We sought, among 9 sheets that contain selenium, a crystal with a minimum direct gap of 0.93 eV, within 0.04 eV. The minimum direct gap was calculated for one candidate at a time with r2SCAN+D3(BJ) in the unnamed code.

For reference, the values of mean nearest-neighbour distance obtained in earlier calculations are summarised below for all candidates.

```
candidate                    form  mean nearest-neighbour distance (Å)
BiSbTeSe2    parallel, Se over Te                                 2.90
Zr3TiSe8             single layer                                 2.56
In4TeSeS2                3 layers                                 2.58
As2Se3                   3 layers                                 2.40
Sn3Se5S                  4 layers                                 2.66
Ga3InSe4                 3 layers                                 2.47
AlIn3Se4                 4 layers                                 2.54
Sb4Se3S3             single layer                                 2.72
Ga3In3TeSe5              2 layers                                 2.52
```

Earlier results for sheets that contain selenium show that those with a larger mean nearest-neighbour distance mostly have a smaller minimum direct gap, and this trend was used to guide the choice of candidates. The first candidate is In4TeSeS2, for which the minimum direct gap comes out at 1.28 eV. Since the result is too high, a candidate with a larger mean nearest-neighbour distance was selected, namely Sb4Se3S3 (2.72 Å), which gives 0.96 eV. With a value of 0.96 eV, Sb4Se3S3 meets the target of 0.93 eV after two runs.